This section seeks, among 11 crystals of the Cu3Au type that contain palladium, a crystal whose maximum zone-centre phonon frequency without LO shift equals 163.84 cm⁻¹ to within 3.00 cm⁻¹, with each candidate calculated in turn using MACE-MPA-0 as implemented in MACE. The bulk modulus of each candidate, known from earlier calculations, is listed in the following table.

| candidate | bulk modulus (GPa) |
|---|---|
| Co3Pd | 188.2 |
| FePd3 | 171.4 |
| Au3Pd | 140.9 |
| VPd3 | 177.3 |
| Cu3Pd | 142.0 |
| Ag3Pd | 100.2 |
| TiPd3 | 193.7 |
| Fe3Pd | 139.1 |
| Ni3Pd | 193.5 |
| PdMo3 | 236.9 |
| Pd3Ru | 182.6 |

For crystals of the Cu3Au type that contain palladium, earlier results indicate that a higher bulk modulus mostly comes with a higher maximum zone-centre phonon frequency without LO shift. This relation is used to direct the search.

For the first candidate, FePd3, the result is 206.72 cm⁻¹. The result lies above the target, so the next candidate should have a lower bulk modulus. This is Fe3Pd, whose bulk modulus is 139.1 GPa, and it yields 195.00 cm⁻¹. The result is too high, so a candidate with a lower bulk modulus is needed, and Ag3Pd, at 100.2 GPa, gives 162.05 cm⁻¹. This crystal is therefore the one that was sought, and the search ends here.